At what strain along [100] under uniaxial stress does the volume per atom of Zr2TiSnTe8 (P2/m) reach 29.04 Å³, to within 0.03 Å³? In this example we answer that question with PBE+D3(BJ) calculations in GPAW. Only the following settings are available for the runs: 0, +1, +2 and +3 %.

At 0 %, the first run comes out at 28.70 Å³. So far the value is too low. Since stretching a crystal usually gives it more volume, the next setting to try is +2 %, which gives 29.06 Å³. This is within the tolerance, so the search ends here.